# Searching among crystals of space group R3m for a target minimum optical phonon frequency

We search 10 crystals of space group R3m for one with a minimum optical phonon frequency of 163.4 cm⁻¹ to within 4.0 cm⁻¹. Candidates are calculated one after another using PBE+D3(BJ) in VASP.

The table below lists the mean nearest-neighbour distance of the candidates, as obtained in earlier calculations.

| candidate | mean nearest-neighbour distance (Å) |
|---|---|
| LiAlNCl | 2.131 |
| ZnSiN2 | 1.779 |
| LiYNCl | 2.378 |
| Sb2Te2Se | 2.953 |
| InBPN | 1.812 |
| SnSb2Te2Se2 | 2.935 |
| InBiPCl | 2.866 |
| Zn2NCl | 2.053 |
| Zn2PBr | 2.361 |
| ZnCdAsI | 2.541 |

Earlier results for crystals of space group R3m show a tendency for the minimum optical phonon frequency to be lower when the mean nearest-neighbour distance is larger. This is used to guide the selection.

1. We start with InBiPCl, which gives 56.6 cm⁻¹.
2. With the result below the target, we continue with ZnSiN2, whose mean nearest-neighbour distance is smaller at 1.779 Å. It gives 163.8 cm⁻¹.

This crystal matches the target of 163.4 cm⁻¹ within the tolerance and is the one that was looked for.